**Screening films with (010) faces by band gap**

Using r2SCAN in VASP, we calculate the band gap of 10 films with (010) faces one after another until one reaches 1.01 eV within 0.10 eV. We collect the mean nearest-neighbour distance of the candidates, taken from earlier calculations, in the following table.

| candidate | crystal structure | film | mean nearest-neighbour distance (Å) |
|---|---|---|---|
| Ti2WMoC4(010) | C2/m | 7.6 Å | 2.08 |
| GaAlSb2(010) | Pmc2_1 | 15.0 Å | 2.65 |
| ZrGeO4(010) | P2_1/c | 4.7 Å | 1.86 |
| MgZnO2(010) | Cm | 6.5 Å | 1.91 |
| TaNbP2(010) | Imm2 | 8.4 Å | 2.46 |
| Rb2Pd3Se4(010) | Fddd | 8.5 Å | 2.66 |
| W2Si3Ge(010) | Amm2 | 9.1 Å | 2.52 |
| AlIn2SbAs2(010) | Imm2 | 8.6 Å | 2.60 |
| CaC2(010) | C2/c | 6.1 Å | 1.66 |
| W5Mo(010) | Cmmm | 8.9 Å | 2.68 |

We rely on earlier results for films with (010) faces, in which a larger mean nearest-neighbour distance mostly accompanies a smaller band gap, to select among the candidates.

For ZrGeO4(010), the first candidate, we obtain a band gap of 3.47 eV.

To bring the value down, we select AlIn2SbAs2(010), whose mean nearest-neighbour distance of 2.60 Å is larger, and obtain 1.00 eV.

The result identifies this crystal as the one sought.